## Screening crystals that contain sulfur for a target band gap

Goal: among 11 crystals that contain sulfur, find one with a band gap of 3.9 eV within 0.1 eV. The band gap is computed with GLLB-SC in GPAW 26.7.0 for one candidate after another. The geometries come from an earlier relaxation with PBEsol. I start from the mean atomic mass, which is available for all candidates:

```
candidate     structure  mean atomic mass (u)
Mg2Zn2Te2SeS         Pm                    68
ZrSO              P2_13                    46
RbBiS2             R-3m                    90
Zn2HgS3           I-4m2                    71
Cd4Se3S           P-43m                    90
ZnCd2HgS4         P-4m2                    77
LiGaS2            P-3m1                    35
CdPb4SeS4            Cm                   115
MgS            wurtzite                    28
Mg4Te2SeS            Pm                    58
SiGeS4              I-4                    38
```

Earlier results for crystals that contain sulfur show that those with a higher mean atomic mass mostly have a smaller band gap. This relation guides the choice among the candidates. First run: ZnCd2HgS4, giving 1.8 eV. That is too low, so the next candidate should have a lower mean atomic mass. I chose SiGeS4, whose mean atomic mass is 38 u. It gives 3.9 eV. That matches the target of 3.9 eV, and the search ends after two runs.